### Tuning the biaxial strain in the (001) plane to reach a chosen strain normal to the plane in HgCdSe2 (P-4m2)

Here is the question. At which biaxial strain in the (001) plane does the strain normal to the plane of HgCdSe2 (P-4m2) reach -0.748 %, within 0.200 %? We answer it with PBEsol calculations in GPAW. The catch is that runs exist for -1, -0.5, +0.5 and +1 % and for nothing in between.

Start with +1 %. The value comes out at -1.581 %. Right now we are too low. From physics, a crystal that is stretched in a plane usually gets thinner across it. So the next run should use -0.5 %. That run gives 0.743 %. The last two runs define a straight line. That line reaches the target around +0.46 %. So we go to +0.5 %, which gives -0.800 %. This is close enough to -0.748 %. We are done, after three runs.